**Dependence of the volume per atom of TiWO5 (Pm) on pressure**

The aim is to find the pressure for which TiWO5 (Pm) has a volume per atom of 11.366 Å³, to within 0.030 Å³. Calculations with PBEsol, carried out in VASP, serve this purpose. For this purpose, computations are limited to the values 0, 2.5, 5 and 7.5 GPa.

The first run, at 0 GPa, gives 11.880 Å³. The result so far is too high. The relation that pressure lowers the volume per atom determines the side on which the search continues, and the calculation at 5 GPa yields 11.511 Å³. According to a linear estimate from the last two runs, the target lies at about 7.0 GPa. The calculation is carried out at 7.5 GPa, the nearest available setting, and produces 11.356 Å³. This value lies within the tolerance, and the search concludes.

All of the runs are collected below, in the sequence in which they were made.

```
pressure (GPa),volume per atom (Å³)
0,11.880
5,11.511
7.5,11.356
```